This entry searches 10 crystals of space group C2/m for a formation energy of -2.0838 eV/atom within 0.0700 eV/atom, calculating one candidate at a time by PBE in CP2K 2026.2. I list the candidates with their mean atomic mass, which is known in advance.

| candidate | mean atomic mass (u) |
|---|---|
| In2Ge2O7 | 44.3 |
| TaPb2SbS6 | 90.9 |
| In4TeSeO4 | 73.0 |
| In2O3 | 55.5 |
| CaHfPd4P4 | 76.8 |
| K2LaLuS4 | 65.0 |
| In2Au3Bi | 171.6 |
| ZnSiO3 | 28.3 |
| TiNbN2 | 42.2 |
| Li2As3 | 47.7 |

Among crystals of space group C2/m, a higher mean atomic mass has mostly gone with a higher formation energy in earlier results. I let this guide which candidate to try.

1. For In2Au3Bi, the first candidate, the result is -0.0411 eV/atom.
2. To bring the value down I take In2O3, whose mean atomic mass of 55.5 u is lower. It yields -1.4333 eV/atom.
3. Since the result lies above the target, I choose a candidate with a lower mean atomic mass. It is ZnSiO3 (28.3 u), and the result is -2.0501 eV/atom.

This is the crystal I was looking for.